We ask at which pressure the change in volume per atom of ZrWSiN (R3m) reaches -3.99 %, within 0.30 %, and answer with LDA calculations in the unnamed code. Runs are available at 5, 10, 15 and 20 GPa and at no other setting.

Our first run uses 15 GPa and returns -5.99 %. The value lies below the target. With only one run, the direction is unclear, so a second run at 20 GPa follows and gives -7.62 %. A straight line through the last two runs reaches the target at about 8.9 GPa. The nearest available setting, 10 GPa, gives -4.19 %. That meets the target of -3.99 % within the tolerance, and the search stops after three runs.